Screening crystals of space group P2_1/m for a target density

Among 11 crystals of space group P2_1/m, one with a density of 4.61 g/cm³, within 0.20 g/cm³, is sought. Calculations with r2SCAN in VASP 6.6.1 are run one candidate at a time. All candidates have a known mean atomic mass. The table gives these values.

| candidate | mean atomic mass (u) |
|---|---|
| Nb2Se3 | 85 |
| Ge2SiN4 | 33 |
| CuSnO2 | 54 |
| YInN2 | 58 |
| ZrSi2N4 | 29 |
| Ag3PbP7 | 68 |
| PdPtSiGe | 101 |
| HfTi3Si4 | 54 |
| YAl2N3 | 31 |
| HfWSiGe | 116 |
| Sc3GaN4 | 33 |

Among crystals of space group P2_1/m, a higher mean atomic mass mostly goes with a higher density. This follows from earlier results and guides the search. ZrSi2N4 is the first candidate. It gives 3.89 g/cm³. The value falls short of the target. Ge2SiN4, whose mean atomic mass is higher at 33 u, is calculated next. It gives 4.66 g/cm³. This crystal is the one we looked for. The search ends here.